For BN (R3m), which biaxial strain in the (0001) plane brings the maximum zone-centre phonon frequency without LO shift to 1239 cm⁻¹, within 8 cm⁻¹? We calculate it with rev-vdW-DF2, using Quantum ESPRESSO. The settings we can actually compute are -1, 0, +1 and +2 %, and no others.

At +1 % the result is 1289 cm⁻¹. This is above the target, and one run is not enough to know which way to move. At 0 % the result is 1344 cm⁻¹. Fit a straight line to the last two results and the target lands at roughly +1.9 %. At +2 %, the nearest setting, we get 1236 cm⁻¹. That is inside the tolerance. No further runs are needed.